## Memo: which of the crystals of space group P4/mmm meets the wanted density

I want to find which of the 11 crystals of space group P4/mmm reaches a density of 5.4 g/cm³, within 0.4 g/cm³. To answer this I calculate one candidate at a time with MS2 in VASP 6.6.1. Known values of the mean atomic mass for all candidates:

| candidate | mean atomic mass (u) |
|---|---|
| SrHf2PbO6 | 74.78 |
| Ta2AlRu3 | 115.35 |
| MnAl | 40.96 |
| Al3Ni2Pt | 65.57 |
| TaNbW2 | 160.38 |
| TiNbCN | 41.70 |
| ZrNbCN | 52.54 |
| TaCo2Ir | 122.76 |
| HfNbCN | 74.35 |
| MnPt | 125.01 |
| Ca2SnPI3 | 87.22 |

Among crystals of space group P4/mmm, a higher mean atomic mass has mostly gone with a higher density in earlier results, so I chose the next candidate on that basis. The first candidate is Al3Ni2Pt, with a density of 8.7 g/cm³. That is too high, so the next candidate should have a lower mean atomic mass. I chose MnAl, whose mean atomic mass is 40.96 u. It gives 5.4 g/cm³. That matches the target of 5.4 g/cm³, and the search ends after two runs.